The pressure at which the density of MgZnNi (Imma) equals 5.80 g/cm³, to within 0.03 g/cm³, is found by calculations in UPET with PET-OMat-S. Admissible settings: 0, 3, 6, 9 and 12 GPa. No intermediate values can be computed.

A first calculation at 9 GPa returns 6.10 g/cm³.

The last result is too high, and pressure raises the density. Accordingly, 3 GPa is tried next. It yields 5.80 g/cm³.

This meets the target 5.80 g/cm³ within the tolerance. The search ends, having taken two runs.